For Rb2PtS2 (Immm), we look for the biaxial strain in the (001) plane at which the band gap comes to 2.172 eV within 0.008 eV. All runs use HSE06@PBE and are done in GPAW. Structural relaxation was done in a separate step with PBE, ahead of these calculations. Runs can be done at -3, -1.5, 0, +1.5 and +3 %, but not at any setting in between or beyond.

The first run, at 0 %, gives 2.284 eV. That is too high, and one run does not show which way to go, so a second run is made at +3 %. It gives 2.170 eV. This result is close enough, so no further runs are needed.